# Reaching a chosen density in LiCuCl2 (R-3m) by adjusting pressure

For LiCuCl2 (R-3m), we search for the pressure that yields a density of 4.156 g/cm³, allowing a deviation of 0.030 g/cm³. Each trial is a calculation with r2SCAN in GPAW. The settings available for the runs are limited to 0, 3, 6, 9 and 12 GPa.

The first run, at 0 GPa, gives 3.510 g/cm³. The result up to this point is too low. It is known that pressure raises the density, so the setting has to be shifted accordingly, and with 6 GPa the calculation gives 3.874 g/cm³.

A linear estimate from the last two runs places the target at roughly 10.6 GPa, so the next run is at the nearest available setting, 12 GPa. It gives 4.154 g/cm³. This meets the target of 4.156 g/cm³ within the tolerance, and so the search is finished.

The runs described above are gathered in the table that follows, arranged in the order in which they were performed.

| pressure (GPa) | density (g/cm³) |
|---|---|
| 0 | 3.510 |
| 6 | 3.874 |
| 12 | 4.154 |